The aim is to find, among 10 crystals that contain tungsten, one with a mean nearest-neighbour distance of 2.333 Å to within 0.020 Å. Each candidate is calculated in turn with PBEsol in VASP 6.6.1. The table below lists the mean atomic mass of each candidate, which is already known:

```
candidate  structure  mean atomic mass (u)
CoWSi4        P4/mmm                  59.2
WMoSi3Ge        Amm2                  72.8
W2MoSe9         Cmmm                  97.9
ZrTi2WSi4      I-4m2                  60.4
WP           WC type                 107.4
WPN3            Amm2                  51.4
HfTi2WO8          Pm                  48.8
GaW3           Pm-3n                 155.3
NiWP2          P-3m1                  76.1
TiTaWN3        P-62c                  75.8
```

Earlier results for crystals that contain tungsten show that those with a higher mean atomic mass mostly have a larger mean nearest-neighbour distance. This guides the choice of candidates.

First, ZrTi2WSi4: the result is 2.515 Å. The result exceeds the target. We move to a lower mean atomic mass and take HfTi2WO8 (48.8 u), which yields 1.965 Å. A straight line through the last two results puts the target at a mean atomic mass of about 56.6 u. Of the remaining candidates, CoWSi4 comes nearest (59.2 u), and it gives 2.337 Å. That meets the target of 2.333 Å within the tolerance. The search ends here, after three runs.